Calculations with PET-OMat-S in UPET were run to find the pressure that brings the lattice parameter a of LiNbO3 (R-3c) to 5.15 Å, within 0.01 Å. For this search, the permitted settings are 0, 2.5, 5 and 10 GPa and no others.

With the first setting, 0 GPa, the value is 5.24 Å. Because pressure usually shortens the lattice parameters, a value that is too high calls for a move toward 5 GPa. The run there gives 5.19 Å. A straight line through the last two runs reaches the target at about 9.0 GPa. The nearest available setting is 10 GPa, which gives 5.14 Å. The target of 5.15 Å is met within the tolerance, and no further runs are needed.